To find the biaxial strain in the (001) plane at which NaV4SbO12 (P-1) has a minimum direct gap of 2.54 eV (within 0.01 eV), I did a series of HSE06 runs with VASP. The crystal structures themselves come from an earlier relaxation with PBEsol. Bear in mind that the only settings available for runs are 0, +1, +2 and +3 %.

Starting at 0 %, I obtained 2.45 eV.

The opening run took the setting at one limit of the range and fell short. Every remaining candidate therefore lay on one side, and +2 % came next, giving 2.54 eV. That falls within the tolerance, so no further runs were needed.